At what pressure does the volume per atom of SnPbO3 (cubic perovskite) come to 13.27 Å³, within 0.03 Å³? I answered this with PBEsol calculations in Quantum ESPRESSO. For this part of the report, the only settings that could be modelled were 0, 3, 6 and 9 GPa.

The first run, at 0 GPa, gives 13.51 Å³.

It is known that pressure lowers the volume per atom. As the result up to this point was too high, this pointed towards 3 GPa, which gave 13.28 Å³.

This is close enough to 13.27 Å³ to meet the tolerance, and so the search ended.